## Adjusting biaxial strain in the (0001) plane to reach a set density for ZnS (P6_3mc)

Search over the biaxial strain in the (0001) plane for ZnS (P6_3mc), target density 4.050 g/cm³, tolerance 0.006 g/cm³. Method Stillinger-Weber, program LAMMPS. Only the following settings are open for runs: 0, +1.2, +2.4 and +3.6 %.

Starting at 0 %, the result is 4.096 g/cm³.
With the value too high, +1.2 % is taken next, since stretching a crystal usually lowers its density. Obtained: 4.054 g/cm³.
That meets the target 4.050 g/cm³ within tolerance. Search stopped after two runs.